A search of films that contain cadmium for a chosen surface energy

The question is which of 9 films that contain cadmium has a surface energy of 0.240 J/m², within 0.020 J/m². The surface energy is calculated with MACE-MPA-0 in MACE, one candidate at a time.

The table below lists the mean nearest-neighbour distance for each candidate, taken from earlier calculations.

```
candidate          crystal structure   film  mean nearest-neighbour distance (Å)
CdSnTe3(11-20)                   R3m  4.4 Å                                 2.88
Li2ZnCdP2(11-20)                 R3m  8.4 Å                                 2.48
Ga4CdAs4Se(11-20)                R3m  6.2 Å                                 2.47
Cd2SeS(11-20)                    R3m  6.4 Å                                 2.55
Zn2CdO3(11-20)                  P3m1  6.7 Å                                 1.97
MgZn2CdO4(010)                  Amm2  7.8 Å                                 1.94
CdHg2Te2Se(11-20)               P3m1  9.2 Å                                 2.74
BaCd2Sb2(11-20)                P-3m1  7.3 Å                                 2.99
Cd2AsBr(11-20)                  P3m1  8.3 Å                                 2.70
```

Earlier results for films that contain cadmium point to a tendency for the surface energy to be lower when the mean nearest-neighbour distance is larger, and the search makes use of this.

1. Starting with Li2ZnCdP2(11-20), the calculation gives 0.530 J/m².
2. Since the result lies above the target, the next candidate should have a larger mean nearest-neighbour distance. The crystal CdHg2Te2Se(11-20), with 2.74 Å, gives 0.112 J/m².
3. A straight line through the last two results puts the target at a mean nearest-neighbour distance of about 2.66 Å. Of the candidates left, Cd2AsBr(11-20) comes nearest, at 2.70 Å, and gives 0.229 J/m².

This result lies within the tolerance, and the crystal is the one sought.